Finding the share of Ti replaced by Ge that gives TiO2 (P6_3/mmc) a chosen maximum zone-centre vibration frequency

The question is this. At which share of Ti replaced by Ge does the maximum zone-centre vibration frequency of TiO2 (P6_3/mmc) reach 1048.30 cm⁻¹, within 6.00 cm⁻¹? We answer it with calculations using PBEsol in VASP. Only a fixed set of settings can be run: 0, 25, 50, 75 and 100 %.

Our first run is at 50 %. It yields 1028.55 cm⁻¹. We are below the target so far. To learn which way to go, we calculate at 25 % as well, which gives 1015.63 cm⁻¹. This moved the value away from the target, so we go the other way. At 100 % the result is 1085.43 cm⁻¹. The target is now enclosed by the runs at 50 % and 100 %. We pick 75 % in between and obtain 1059.39 cm⁻¹. No setting gives a result within the tolerance. The target, 1048.30 cm⁻¹, lies between the results for the neighbours 50 % and 75 %. The closer of these is 75 %, at 1059.39 cm⁻¹. If we interpolate linearly, the target would be reached at about 66 %.